We want to find the strain along [001] under uniaxial stress at which ZrTiO4 (I-4m2) has a uniaxial stress of -1.99 GPa, with a tolerance of 0.40 GPa. To do this, we run PBE calculations in VASP at several settings. Only a fixed set of settings is available for the runs, namely -3, -1.5, +1.5 and +3 %.

We begin at +3 % and obtain 3.42 GPa.

The result so far is too high. Since more stretching needs more tensile stress, the next setting should lie on the side that corrects this, so we ran +1.5 %, which gave 1.74 GPa.

Assuming the result changes linearly through the last two runs, the target lies at about -1.8 %. Using the nearest possible setting, -1.5 %, we obtain -1.82 GPa.

The value is within the tolerance, which completes the search after three runs.